Searching crystals of space group I4/mmm for a target Drude plasma energy

The question here is which of the 16 crystals of space group I4/mmm comes to a Drude plasma energy of 6.88 eV, to within 0.10 eV. Calculations are done one candidate at a time, with PBEsol in the unnamed code. For each candidate, the Fermi velocity is already known from earlier calculations and is given here.

| candidate | mean Fermi velocity (×10⁵ m/s) |
|---|---|
| VSi2 | 5.08 |
| TaGe3 | 5.54 |
| Cu3Ge | 8.47 |
| HfF2 | 3.74 |
| Ta2AlRu | 4.08 |
| AgW2 | 5.80 |
| NbNi3 | 4.03 |
| Pt | 6.73 |
| Ag3Sn | 9.34 |
| AuPt2 | 3.63 |
| Ti2GaCu | 3.19 |
| Au3Pd | 9.18 |
| TaAu2 | 3.86 |
| LaN2 | 4.67 |
| RbN2 | 3.44 |
| NbSi2 | 6.79 |

The choice was guided by earlier results for crystals of space group I4/mmm: where the Fermi velocity is higher, the Drude plasma energy is mostly higher as well.

LaN2 is calculated first and gives 5.75 eV. To bring the value up, a candidate with a higher Fermi velocity is needed. AgW2, whose Fermi velocity is 5.80 ×10⁵ m/s, gives 6.84 eV. This crystal is therefore the one sought, and the search ends here.